## Searching among crystals of space group R3m for a target Fermi velocity

Here the search runs over 11 crystals of space group R3m, seeking a Fermi velocity of 3.67 ×10⁵ m/s within 0.10 ×10⁵ m/s. We compute one candidate at a time, with PW91 in GPAW. Before these calculations, the structures were relaxed using PBE, which is not the method used for the values here.

The candidates and their known mean atomic masses are as follows.

| candidate | mean atomic mass (u) |
|---|---|
| WMoN | 98 |
| LuScBiSb | 138 |
| MgRuAs2 | 69 |
| CdCuS2 | 60 |
| GaInSbP | 84 |
| HgSnTeS | 120 |
| MgRuSb2 | 92 |
| Mn2TeS | 67 |
| CdNiS2 | 59 |
| MgRuP2 | 47 |
| AlGaAsN | 46 |

Among crystals of space group R3m, a higher mean atomic mass has mostly gone together with a higher Fermi velocity in earlier results, and we use this to choose.

We calculate HgSnTeS first and obtain 6.19 ×10⁵ m/s. That is too high, so next we take a crystal with a lower mean atomic mass: Mn2TeS, whose mean atomic mass is 67 u. It gives 1.79 ×10⁵ m/s. A straight line through the last two results puts the target at a mean atomic mass of about 90 u. Of the candidates left, MgRuSb2 comes nearest (92 u), and it gives 3.97 ×10⁵ m/s. The linear estimate from the last two results places the target near a mean atomic mass of 89 u. The closest remaining candidate is GaInSbP, at 84 u, which yields 3.62 ×10⁵ m/s. Since the result lies within the tolerance, this is the crystal sought and no further candidates need checking.